Exercise: finding a target transverse speed of sound among crystals that contain cadmium

In this exercise, the transverse speed of sound of 11 crystals that contain cadmium is calculated one candidate at a time, using PET-MAD-S 1.6 in UPET 0.3.1, until one comes within 0.04 km/s of 1.64 km/s. The table below lists the mean atomic mass of each candidate, which is already known.

| candidate | structure | mean atomic mass (u) |
|---|---|---|
| CdO | zinc blende | 64.2 |
| Cd2NF | R-3m | 64.5 |
| ZnCdSe2 | P3m1 | 83.9 |
| MgZnCdHgTe4 | Aem2 | 114.1 |
| Cd2Cu4Si2TeSe7 | Cm | 76.0 |
| Zn3CdSeS3 | Cm | 60.5 |
| CdHg2Te2S | P3m1 | 133.5 |
| Y3GaCdS7 | P6_3 | 56.1 |
| ZnCdSn6Te8 | I4/mmm | 119.4 |
| Cd12TeSeS10 | P1 | 78.2 |
| Mg2Cd3Te3Se2 | Cm | 92.7 |

For crystals that contain cadmium, previous calculations suggest that as the mean atomic mass rises, the transverse speed of sound tends to fall. We choose the next candidate on that basis.

1. Our first candidate, Cd2Cu4Si2TeSe7, gives 1.87 km/s.
2. Since the value is too high, we try Mg2Cd3Te3Se2, whose mean atomic mass is higher at 92.7 u. The result is 1.71 km/s.
3. To bring the value down, we pick a crystal with a higher mean atomic mass: MgZnCdHgTe4, at 114.1 u. This gives 1.66 km/s.

The result for MgZnCdHgTe4, 1.66 km/s, is close enough to 1.64 km/s, and the search ends after three runs.